We had 11 crystals that contain niobium and wanted one with a formation energy of -0.7972 eV/atom, give or take 0.1000 eV/atom. Each candidate took its own PBE calculation in VASP 6.6.1, one after the other.

Here is the mean nearest-neighbour distance for each candidate, as known from earlier calculations.

```
candidate   structure  mean nearest-neighbour distance (Å)
NbV2MoO8           Pm                                 1.94
HfNbIn2Si2      P-3m1                                 2.76
YNbO4            C2/c                                 1.96
Nb3V3Ru2          R3m                                 2.66
NbIn7           Im-3m                                 3.17
NbMnP2          P-3m1                                 2.39
Zr2NbN3          Cmmm                                 2.24
Nb8As5P3           P1                                 2.58
TaNb2VC4          R3m                                 2.19
Zr2NbCN2         I4mm                                 2.25
Nb2V3C5        I4/mmm                                 2.10
```

We relied on a trend from earlier results for crystals that contain niobium: a larger mean nearest-neighbour distance mostly came with a higher formation energy.

Our first calculation was for HfNbIn2Si2 and gave a formation energy of 0.1300 eV/atom. That was too high, so the next crystal had a smaller mean nearest-neighbour distance. It was NbMnP2, with 2.39 Å, and it gave -0.7498 eV/atom. So this crystal was the one, and the search ended.